The density of Al2GaInSb4 (P3m1) is to be brought to 5.058 g/cm³, within 0.010 g/cm³, by adjusting the biaxial strain in the (0001) plane. Each run is a PBEsol calculation in GPAW. The available runs are limited to the settings -3, -2, -1 and 0 %.

Starting at 0 %, one obtains 4.988 g/cm³.

The value so far is too low. Since stretching a crystal usually lowers its density, the next setting is -1 %, which gives 5.065 g/cm³. The result meets the target within the tolerance, and the search stops here, after two runs.